Runs at different values of the biaxial strain in the (001) plane were performed with PET-MAD-S 1.6 in UPET 0.3.1 in order to bring the density of Rb2PdCl4 (P4/mmm) to 2.993 g/cm³, within 0.006 g/cm³. The settings accessible to the calculations are restricted to 0, +0.8, +1.6 and +2.4 %.

Starting at 0 %, the calculation yields 3.071 g/cm³. Because stretching a crystal usually lowers its density, and the current value is too high, the search was moved to +1.6 %. There, 3.007 g/cm³ was obtained. Since the last step was in the right direction but insufficient, the setting is moved on to +2.4 %, giving 2.977 g/cm³. The results for +1.6 % and +2.4 %, two adjacent settings, lie on either side of 2.993 g/cm³, and both lie outside the tolerance. +1.6 % gives the closest value, 3.007 g/cm³. A linear estimate between the two results places the target at about +1.97 %.